### Target ionisation energy in films that contain gallium

Which of 8 films that contain gallium has an ionisation energy of 4.804 eV, within 0.080 eV? We calculate the ionisation energy for one candidate at a time with BLYP in SIESTA. Structure relaxation was done with PBEsol prior to the calculations listed here.

Below is the band gap for each candidate. These values come from earlier calculations.

| candidate | crystal structure | film | band gap (eV) |
|---|---|---|---|
| Ga3SbAsP(11-20) | P3m1 | 8.1 Å | 1.0 |
| GaAlAs2(11-20) | R3m | 12.0 Å | 1.1 |
| GaCuO2(100) | Pna2_1 | 5.3 Å | 0.5 |
| NbGaO4(100) | I-4m2 | 7.6 Å | 2.9 |
| Ga2O3(0001) | R-3c | 4.5 Å | 2.4 |
| Ga3SbAs2(010) | Cc | 7.1 Å | 0.9 |
| GaInAs2(11-20) | P3m1 | 10.3 Å | 1.0 |
| AlGaO3(0001) | R-3 | 17.7 Å | 3.9 |

The search relies on a rule for films that contain gallium. From earlier results, those with a larger band gap mostly show a higher ionisation energy.

The search begins with GaCuO2(100), which gives 4.584 eV.

This falls short. The next candidate, Ga3SbAs2(010), has a larger band gap of 0.9 eV. Its result is 4.388 eV.

Against the rule of thumb, Ga3SbAs2(010) moved away from the target. Other factors than band gap matter too. We go on. Since the value is below the target, GaAlAs2(11-20) is chosen for its larger band gap (1.1 eV). Result: 4.824 eV.

This is the one that was looked for. The search stops after three runs.